## Search among crystals that contain oxygen for a specified minimum direct gap

Which of 12 crystals that contain oxygen has a minimum direct gap of 5.14 eV, within 0.20 eV? The minimum direct gap is calculated with r2SCAN+D3(BJ) in GPAW 26.7.0, one candidate at a time. The crystal structures were relaxed beforehand with PBEsol. The candidates are listed below together with their known mean atomic mass.

| candidate | structure | mean atomic mass (u) |
|---|---|---|
| LiCu3O2 | R-3m | 38.3 |
| GeO2 | P3_221 | 34.9 |
| BaO | rock salt | 76.7 |
| ZnCdGe2O6 | R3 | 41.9 |
| Ga3InO6 | Cm | 42.0 |
| Cu8SO3 | P-42m | 49.0 |
| ZnO | rock salt | 40.7 |
| SiGeO4 | P6_3 | 27.5 |
| Cu3AgO2 | R-3m | 55.1 |
| BeO | wurtzite | 12.5 |
| SnSiO4 | P6_3 | 35.1 |
| Li2PbO3 | Cmc2_1 | 44.8 |

For crystals that contain oxygen, a smaller minimum direct gap has mostly been found together with a higher mean atomic mass in earlier results, and candidates are chosen on this basis.

For SnSiO4, the first candidate, a minimum direct gap of 3.84 eV is calculated. Since the result is too low, a lower mean atomic mass is required. The candidate SiGeO4 (27.5 u) gives 5.18 eV. The search is ended here, since this crystal is the one sought. It was found after two runs.